This study searches 13 crystals of space group C2 that contain sulfur for an effective hole mass of 0.358 mₑ within 0.030 mₑ. Each candidate is evaluated in turn with r2SCAN as implemented in the unnamed plane-wave code.

The band gap of each candidate, known from earlier calculations, is listed below.

\begin{tabular}{lr}
\hline
candidate & band gap (eV) \\
\hline
Ga2Cu2Se3S & 0.7 \\
Sn4Se7S & 1.8 \\
ZnAu2SiSe2S2 & 1.0 \\
Ga4Cu2P2Se3S & 0.6 \\
Lu4S5O & 2.7 \\
NaCuH2S2 & 2.7 \\
ZnAg2SiSe2S2 & 1.2 \\
In2Ag2SeS3 & 0.7 \\
Cd6TeS5 & 1.3 \\
Ge4Se7S & 2.0 \\
Li2Ga2SeS3 & 3.4 \\
Si4Se7S & 2.9 \\
Ga2Cu2TeS3 & 1.0 \\
\hline
\end{tabular}

Previous results for crystals of space group C2 that contain sulfur reveal a positive correlation: those with a larger band gap mostly exhibit a larger effective hole mass. This informs the order of evaluation.

For the first candidate, Lu4S5O, the calculated effective hole mass is 0.994 mₑ.

With the value too high, a smaller band gap is sought, and Cd6TeS5 (1.3 eV) is selected. It returns 0.344 mₑ.

Agreement with 0.358 mₑ is achieved within the tolerance, identifying this crystal as the one sought.